**Search among crystals of space group C2/m for a target Debye temperature**

Among 10 crystals of space group C2/m, one with a Debye temperature of 187.6 K (tolerance 20.0 K) is sought. Each candidate is calculated in turn at the PET-OMAD-S level in UPET. Values of volume per atom for each candidate, from earlier calculations, are listed below.

```
candidate,volume per atom (Å³)
Ta2Nb3WC6,10.9
Hf3Ti2TaN6,10.6
AlGa2Cu3S6,18.7
Sc4GaInN6,11.1
LaSc6AlN8,11.7
Zr2Hf5C7,12.4
Cu3Au4PdSn4,17.9
CuAu3Sn4,21.4
Mg5Te3Se2,23.5
ZrHf2Ti2N5,10.7
```

Among crystals of space group C2/m, a larger volume per atom has mostly been found together with a lower Debye temperature in earlier results. This trend is used to select candidates.

For AlGa2Cu3S6, the first candidate, the calculated Debye temperature is 287.1 K. The result exceeds the target. The next candidate has a larger volume per atom: CuAu3Sn4 (21.4 Å³), which gives 183.4 K. With this result the target of 187.6 K is met. This is the crystal sought.